For Si5Ge6Sn (Cm), the share of Ge replaced by C is sought at which the shear modulus comes to 68 GPa, with a tolerance of 5 GPa. The runs are PET-OMat-S calculations performed in UPET. Only the settings 0, 16.7, 50, 83.3 and 100 % are accessible to the calculations.

The search begins at 83.3 %, where the value is 115 GPa.

The first result lies above the target, but the direction in which to proceed cannot be inferred from one run. At 50 %, the value is 69 GPa. Since this is within the tolerance, the search terminates here, having required two runs.